## Setting the volume per atom of MgZn2O3 (I-4m2) by biaxial strain in the (110) plane

At what biaxial strain in the (110) plane does the volume per atom of MgZn2O3 (I-4m2) reach 11.847 Å³, within 0.003 Å³? Calculations with rigid-ion Morse in LAMMPS 22 Jul 2025 answer this. Runs are possible only at -1, 0, +1 and +2 %.

The first run, at 0 %, gives 11.806 Å³. Current value: too low. Because stretching a crystal usually gives it more volume, we move to +1 %. Result: 11.840 Å³. The value is still short of the target, though moving the right way. The next run, at +2 %, gives 11.856 Å³. Result of the search: no setting fits. 11.847 Å³ sits between the values for the neighbours +1 % and +2 %, and both are too far off. The nearer is +1 %, at 11.840 Å³. Joining the two results by a straight line gives about +1.4 %.